We are looking for a crystal among 16 films that contain indium whose electron affinity is 3.853 eV to within 0.040 eV. The electron affinity is calculated for one candidate after another, using PBE in VASP 6.6.1.

Earlier calculations already give the band gap of each candidate, as listed in the following table.

```
candidate            crystal structure                   film  band gap (eV)
InCuO2(11-20)                      R3m                  3.5 Å          0.803
AlInAsP(11-20)                     R3m                  4.1 Å          1.950
Al2In3Sb3As2(11-20)                R3m                  8.9 Å          0.967
InP(11-20)                    wurtzite                  4.2 Å          2.039
In4AsP2N(11-20)                    R3m                 10.2 Å          0.436
Ga2InBiAs2(11-20)                 P3m1                  4.3 Å          1.211
NbInO4(001)                       P2/c                 10.4 Å          2.537
AlIn2AsP2(100)                    Imm2                  6.2 Å          0.703
Al4InSb5(100)                     Imm2                  8.9 Å          0.832
Ga2In3Sb4As(11-20)                 R3m                  6.8 Å          0.322
Al2InAs3(11-20)                   P3m1                  4.2 Å          1.831
Al3Ga2InSb6(10-10)                P31m                  6.7 Å          0.542
In2SbAs(11-20)                    P3m1                  6.8 Å          0.774
In2SbP(11-20)                     P3m1                 13.3 Å          0.476
Ga2In2AsPN2(11-20)                   –  8 Å, P at the surface          0.586
In2AsP(11-20)                      R3m                  6.4 Å          0.635
```

Our choice was guided by earlier results for films that contain indium, which show that those with a larger band gap mostly have a smaller electron affinity.

We start with In2AsP(11-20). Its electron affinity is 4.423 eV. This is too high, so we next take a crystal with a larger band gap: Al2InAs3(11-20), whose band gap is 1.831 eV. It gives 3.631 eV. The result is below the target. Following the rule of thumb, we turn to a smaller band gap and try Ga2InBiAs2(11-20) (1.211 eV), which gives 3.736 eV. That is too low. The next candidate should have a smaller band gap, so we choose Al2In3Sb3As2(11-20), with 0.967 eV, and obtain 3.880 eV. This crystal is therefore the one we set out to find, with 3.853 eV as the target, and no further candidates needed checking.